The task is to pick out, from 10 films with (001) faces, a crystal whose electron affinity is 3.866 eV within 0.100 eV. Candidates are run one after another with HSE06@PBE in GPAW. Geometries: taken from a prior relaxation with r2SCAN. The candidates and their band gaps, known from earlier runs:

| candidate | crystal structure | film | band gap (eV) |
|---|---|---|---|
| AlAs(001) | Pa-3 | 13.9 Å | 1.73 |
| Na2Be2O3(001) | P2_1/c | 7.4 Å | 4.53 |
| MgC2(001) | I4/mmm | 11.2 Å | 3.55 |
| Sb2O3(001) | Pccn | 5.4 Å | 1.35 |
| ZnS(001) | P4_2/mnm | 15.2 Å | 3.53 |
| SiGeO4(001) | P2_1/c | 4.7 Å | 6.26 |
| InCl(001) | Cmcm | 15.8 Å | 2.15 |
| ZnSb(001) | Pbca | 8.1 Å | 1.04 |
| KNaTe(001) | Pnma | 9.2 Å | 2.51 |
| MgF2(001) | rutile | 4.5 Å | 7.80 |

In earlier results for films with (001) faces, a smaller electron affinity was mostly found together with a larger band gap. This steers the choice.

First candidate: Sb2O3(001), electron affinity 5.104 eV. Too high, so next a crystal with a larger band gap: ZnS(001) (band gap 3.53 eV), which gives 3.315 eV. Linear estimate from the last two results: target near a band gap of 2.86 eV. Closest remaining candidate is KNaTe(001) (2.51 eV). Result: 1.456 eV. This went the wrong way. KNaTe(001) does not follow the rule, so there is more to it than the band gap. Search continues. Since the last result is too low, tried AlAs(001) (a smaller band gap, 1.73 eV) and got 3.919 eV. This is the crystal sought (target 3.866 eV). Search stopped after four runs.